From a set of 12 point defects in crystals that contain arsenic, a crystal with a change in volume per atom of 1.0 %, within 0.2 %, is to be found. For this, PBE calculations in VASP are carried out on one candidate after another.

Earlier calculations provide the distance to the site's neighbours for every candidate. These values are given in the following table.

```
candidate     crystal structure                      defect  mean distance to neighbours (Å)
Li4Zn4As3P                P-43m  Si-doped, cell of 24 atoms                            2.517
AlGa5Sb5As                   Cm                    6.67% Sn                            2.815
Al6Sb3As2P                 P3m1  Si-doped, cell of 48 atoms                            2.433
AlGa3As2P2                 Pmm2                    16.7% Cd                            2.592
Al2Ga2Sb2AsP                 Pm                    12.5% Si                            2.540
GaIn3As2P2                   Cm  Cd-doped, cell of 32 atoms                            2.606
Li2Fe2AsP                  P4mm   O-doped, cell of 24 atoms                            1.953
Ga4As3P                    Amm2  Si-doped, cell of 32 atoms                            2.412
AlGaSbAs                     Cm  Hg-doped, cell of 32 atoms                            2.725
Al4GaSb4As                   Cm  Zn-doped, cell of 30 atoms                            2.606
Ga2In3As5                 I-4m2                      20% Te                            2.945
In2BAs2P                  I-4m2  Ge-doped, cell of 30 atoms                            2.685
```

Among point defects in crystals that contain arsenic, earlier results indicate that a larger distance to the site's neighbours mostly goes with a larger change in volume per atom. The search uses this as a guide. Beginning with Al2Ga2Sb2AsP with 12.5% Si, the calculation yields a change in volume per atom of 0.0 %. The result lies below the target. Moving to a larger distance to the site's neighbours, the next candidate is Zn-doped Al4GaSb4As (2.606 Å), which gives −0.3 %. Against the expected tendency, Zn-doped Al4GaSb4As takes the result further from the target. The distance to the site's neighbours evidently does not determine the outcome alone, and the search goes on. Since the value falls short of the target, the next candidate should have a larger distance to the site's neighbours. The calculation for Hg-doped AlGaSbAs, whose distance to the site's neighbours is 2.725 Å, gives 0.9 %. This satisfies the tolerance, so the crystal is the one sought. The search required three runs in total.